### Biaxial strain in the (10-10) plane as a means of setting the volume per atom of CrInO3 (R3c)

The aim is to find the biaxial strain in the (10-10) plane that brings the volume per atom of CrInO3 (R3c) to 11.369 Å³ with a tolerance of 0.030 Å³. Calculations are carried out at the PBE level in Quantum ESPRESSO 7.5. Runs are available exclusively at -2, -1, 0, +1 and +2 %, and no intermediate settings were examined.

At 0 %, the first run returns 11.258 Å³. The present value is too low. Because stretching a crystal usually gives it more volume, the appropriate next setting is +1 %, and this yields 11.388 Å³. The result agrees with 11.369 Å³ to within the tolerance, so the search ends here, after two runs in total. The interpolated setting for exactly 11.369 Å³ is approximately +0.85 %.